**How the biaxial strain in the (001) plane sets the volume per atom of GeSn (zinc blende)**

We want to find the biaxial strain in the (001) plane at which the volume per atom of GeSn (zinc blende) reaches 27.903 Å³, within 0.090 Å³. To answer this, we run LDA calculations in CP2K. We are restricted here to a fixed set of settings, namely -3, -1.5, 0, +1.5 and +3 %.

At 0 %, the first calculation yields 27.248 Å³. We know that stretching a crystal usually gives it more volume. With the current value too low, this points to +1.5 % as the next setting, and the run there gives 27.721 Å³. Since the last step went the right way without going far enough, we take +3 %, further along. It yields 28.177 Å³. Since the neighbouring settings +1.5 % and +3 % give results on either side of the target of 27.903 Å³, and both fall outside the tolerance, the search cannot succeed with the settings available. The nearer result belongs to +1.5 %, at 27.721 Å³. Linear interpolation between the two suggests a setting of about +2.1 %.